Which of 8 crystals that contain boron has a formation energy within 0.0300 eV/atom of -0.2870 eV/atom? Candidates are calculated one by one with PBE in VASP.

The table lists the mean nearest-neighbour distance of each candidate, taken from earlier calculations.

| candidate | structure | mean nearest-neighbour distance (Å) |
|---|---|---|
| NaBS2 | R3m | 2.06 |
| AlBSb2 | R3m | 2.41 |
| In3BN4 | Cmc2_1 | 1.87 |
| Cd3Sn3B2C2 | P-6m2 | 2.34 |
| InB5P6 | Cm | 2.01 |
| Sc2Ga3BN6 | Cm | 1.86 |
| B8Bi3SbAs4 | I-4m2 | 2.18 |
| GaIn2BP4 | P-4m2 | 2.33 |

Earlier results for crystals that contain boron show that those with a larger mean nearest-neighbour distance mostly have a higher formation energy. This guides the choice of the next candidate.

Starting with Sc2Ga3BN6, the result is -0.7512 eV/atom.

The value falls short of the target, so the search moves to a larger mean nearest-neighbour distance. NaBS2, at 2.06 Å, gives -0.3027 eV/atom.

With this result the target of -0.2870 eV/atom is met, and the search stops after two runs.